### Setting the share of Pb replaced by Sn to reach a chosen lattice parameter c in PbO (P4/nmm)

The aim is to find the share of Pb replaced by Sn that gives PbO (P4/nmm) a lattice parameter c of 4.8228 Å, to within 0.0100 Å. We run calculations with PBE+D3(BJ) in VASP 6.6.1 to find it. The runs are limited to 0, 25, 50, 75 and 100 %.

We begin with a run at 100 %. It gives 4.7453 Å.
The search started at one end of the range, and the result was too low. That leaves only the settings on one side. I chose 50 % for the next run. The result was 4.8586 Å.
We draw a straight line through the last two results. It meets the target at about 66 %. So we run at 75 %, the closest available setting, and get 4.8220 Å.
This is within the tolerance of the target, so the search ends.

Every run from the steps above appears in the table below, with the first run at the top.

```
share replaced (%)   c (Å)
100                 4.7453
50                  4.8586
75                  4.8220
```